For CdTe (wurtzite), we look for the pressure at which the mean nearest-neighbour distance comes to 2.8062 Å, within 0.0010 Å. Each run is a calculation with WC in SIESTA. Calculations are available only at the following settings: 0, 0.5, 1 and 1.5 GPa.

Our starting point is 0 GPa, which gives 2.8162 Å. The value so far is too high. Since pressure usually brings the atoms closer together, the next setting should lie on the side this indicates, so we try 1 GPa. It gives 2.7959 Å. A linear estimate from the last two runs puts the target at about 0.49 GPa. The nearest setting we can use is 0.5 GPa, and it gives 2.8066 Å. So the answer is 0.5 GPa, where the value is 2.8066 Å. The search needed three runs.